Calculations with r2SCAN+rVV10 in the unnamed code were run on one candidate at a time to find which of 8 crystals that contain germanium had a bulk modulus of 86 GPa, within 3 GPa.

The following values of mean nearest-neighbour distance, one per candidate, came from earlier calculations.

<table>
<tr><th>candidate</th><th>mean nearest-neighbour distance (Å)</th></tr>
<tr><td>GeSeS (P3m1)</td><td>2.47</td></tr>
<tr><td>Si3Ge2SnC6 (P-62m)</td><td>1.84</td></tr>
<tr><td>SiGe (Imm2)</td><td>2.37</td></tr>
<tr><td>GePbSe2 (R3m)</td><td>2.68</td></tr>
<tr><td>MgGeO3 (R-3)</td><td>1.89</td></tr>
<tr><td>ZrGePb2O6 (Amm2)</td><td>1.98</td></tr>
<tr><td>HfZnGe2O5 (P3m1)</td><td>2.01</td></tr>
<tr><td>SiGe3 (P-4m2)</td><td>2.41</td></tr>
</table>

Earlier results for crystals that contain germanium showed that those with a larger mean nearest-neighbour distance mostly had a lower bulk modulus. This guided the choice of candidates.

The first candidate was GePbSe2, with a bulk modulus of 28 GPa. The result was below the target, so the next candidate had a smaller mean nearest-neighbour distance. This was SiGe (2.37 Å), which gave 87 GPa. With a result within the tolerance around the target of 86 GPa, this crystal was taken as the match after two runs.